The task is to find, among 12 crystals of space group C2/m that contain cobalt, a crystal whose mean nearest-neighbour distance is 2.449 Å, allowing a deviation of 0.010 Å. We calculate the candidates one after another with PET-OMat-S in UPET. We already know the mean atomic mass of all candidates. It is listed below.

```
candidate   mean atomic mass (u)
Al5Co2Pt3                     84
Ti3Co4Ag                      61
FeCo2Pd                       70
Li2CoRhO4                     30
TaCo5                         79
ZrHfCo4Si4                    62
Sc2FeCoRh2                    68
Fe2Co2Ni                      58
MnCoPd2                       82
Ta4Co7Ni                     100
MnCo                          57
Co3Ni2Si10                    38
```

It helps to know a trend seen in earlier results for crystals of space group C2/m that contain cobalt: a higher mean atomic mass usually comes with a larger mean nearest-neighbour distance. We rely on this trend when picking candidates.

1. The first candidate is FeCo2Pd, with a calculated mean nearest-neighbour distance of 2.534 Å.
2. The result exceeds the target. Following the rule of thumb, we move to a lower mean atomic mass and calculate Ti3Co4Ag, whose mean atomic mass is 61 u. The result is 2.471 Å.
3. If we draw a straight line through the last two results, we expect the target near a mean atomic mass of 58 u. The closest remaining crystal is Fe2Co2Ni (58 u), which yields 2.468 Å.
4. We are above the target, so we look for a lower mean atomic mass. The choice falls on MnCo, with 57 u, which gives 2.457 Å.

Since the value lies within the tolerance, this is the crystal we set out to find. In total the search required four runs.